At which biaxial strain in the (0001) plane does the minimum optical phonon frequency of LiAlO2 (R-3m) reach 218.97 cm⁻¹, within 0.20 cm⁻¹? To answer this, we ran PBE calculations in SIESTA. The available runs cover -1, 0, +1 and +2 %, and nothing in between or beyond.

A first calculation at 0 % comes out at 228.11 cm⁻¹. The target is lower than that, but one point isn't enough to know which way to go. A run at +1 % gives 219.48 cm⁻¹. Since the last step helped but not enough, we push on to +2 %, which gives 219.06 cm⁻¹. This lands within the tolerance around the target of 218.97 cm⁻¹, so no further runs are needed.